The task is to find the biaxial strain in the (0001) plane at which LiGaS2 (P-3m1) has an in-plane stress of -3.4 GPa, to within 0.6 GPa. The calculations use PBEsol in ABINIT 10.8.3. Only the following settings are available for runs: -3, -1.5, +1.5 and +3 %.

At -3 %, the starting point, the result is -6.4 GPa. Our current result is too low. We know that more stretching needs more tensile stress, and this tells us to move to -1.5 %. There the value is -3.0 GPa. That is within the tolerance, and the search is complete. If we interpolate between the runs, we find that -3.4 GPa itself would be reached near -1.68 %.